Choosing among crystals of space group Amm2 that contain oxygen to match a set longitudinal speed of sound

This page records a search among 11 crystals of space group Amm2 that contain oxygen for a longitudinal speed of sound of 6.93 km/s, with a tolerance of 0.08 km/s. Each candidate is calculated in turn with MACE-MPA-0 in MACE 0.3.16. We already have the mean atomic mass for all the candidates. It is given in the table below.

```
candidate	mean atomic mass (u)
KTi2AlO6	26
ScTaSn2O6	56
ZrNbGe2O6	43
MgHf4ZnO10	60
BaSrZr2O6	50
Mg2ZnCdO4	36
IrWO5	65
TlSn2SbO6	66
SrY4PbO8	56
ScTaGe2O6	47
ScTaPb2O6	74
```

In earlier work on crystals of space group Amm2 that contain oxygen, the longitudinal speed of sound has generally been lower where the mean atomic mass is higher, so we pick candidates with that in mind.

For IrWO5, the first candidate, the calculated longitudinal speed of sound is 5.42 km/s. The result is too low. Choosing a lower mean atomic mass, we take Mg2ZnCdO4, whose mean atomic mass is 36 u, and get 5.51 km/s. This is below the target, so we move to a crystal with a lower mean atomic mass, namely KTi2AlO6 (26 u), which gives 6.92 km/s. This is the crystal in question, found after three runs.